### Finding the pressure that gives K2MgCrF6 (I4/mmm) a chosen volume per atom

At what pressure does the volume per atom of K2MgCrF6 (I4/mmm) reach 13.36 Å³, within 0.09 Å³? Calculations with PBE in GPAW answer this. Only 0, 2.5, 5 and 10 GPa are open to calculation.

The first run, at 0 GPa, gives 14.44 Å³. So far the result is too high. We know that pressure lowers the volume per atom. That points to 2.5 GPa, which gives 13.81 Å³. A straight line through the last two runs reaches the target near 4.3 GPa. The nearest available setting is 5 GPa, which gives 13.34 Å³. This is within the tolerance. The search ends.

Below is every run so far, listed in order of execution.

```
pressure (GPa)  volume per atom (Å³)
0                              14.44
2.5                            13.81
5                              13.34
```